Finding the share of Se replaced by S that gives As2Se3 (single layer) a chosen ionisation energy

The question here is at which share of Se replaced by S the ionisation energy of As2Se3 (single layer) reaches 5.16 eV, within 0.03 eV. We answer it with PBE calculations in GPAW. We took the structures as relaxed with PBEsol and did not relax them again. For this question the available settings are 0, 33.3, 83.3 and 100 %. Intermediate values cannot be run.

Our starting point is 83.3 %, which gives 5.60 eV. The value is above the target. With only one point we cannot tell the direction, so we try 100 % next and get 5.76 eV.

Drawing a straight line through the last two results, we expect the target at about 37 %. The nearest setting we can use is 33.3 %, and it gives 5.28 eV. We moved in the right direction, but not far enough. The next run is at 0 %, further on, and gives 5.16 eV. That is close enough to the target of 5.16 eV, and the search stops after four runs.